For LiI (rock salt), the pressure required for a density of 4.670 g/cm³ within 0.030 g/cm³ is located by successive r2SCAN runs in GPAW. Calculations are available only at the following settings: 0, 1, 2, 3 and 4 GPa.

Starting at 0 GPa, the calculation returns 4.055 g/cm³. The result so far is too low. Given that pressure raises the density, 2 GPa is chosen next and yields 4.387 g/cm³. Taking the last two results as linear gives about 3.7 GPa for the target. The nearest available setting is 4 GPa, with 4.654 g/cm³. This lies within the tolerance, and the search ends.